Here the task is to find, among 12 crystals of space group Cm, a crystal whose effective electron mass is 0.99 mₑ, with a tolerance of 0.02 mₑ. Each candidate is calculated separately with LDA, running GPAW 26.7.0. These values rest on structures that had already been relaxed, using r2SCAN rather than the present method.

Here is the band gap of each candidate, as found in earlier calculations.

| candidate | band gap (eV) |
|---|---|
| ZnPb3Se2S2 | 0.8 |
| Cd3HgS4 | 0.4 |
| In4Br3Cl | 1.0 |
| ZrHf2GeO8 | 3.5 |
| Al2Ga4SbAs3P2 | 0.4 |
| Hf2GeSnO8 | 2.5 |
| Ge3Sb2Te3S3 | 0.4 |
| Al3GaIn2Sb2As4 | 0.3 |
| MgZnCd3Te5 | 0.8 |
| Zn4Be2Cd3Hg3S12 | 0.6 |
| Al6SbAs3P2 | 1.0 |
| Zn3HgSe2S2 | 0.5 |

For crystals of space group Cm, I know from earlier results that the effective electron mass mostly rises with the band gap. Where I need a larger effective electron mass, I pick a candidate whose band gap is larger.

1. The first candidate is Zn4Be2Cd3Hg3S12. It gives 0.11 mₑ.
2. The result is too low. The next candidate should have a larger band gap, so I take ZrHf2GeO8, with 3.5 eV, and obtain 0.98 mₑ.

That meets the target 0.99 mₑ within the tolerance, so the search ends with this crystal.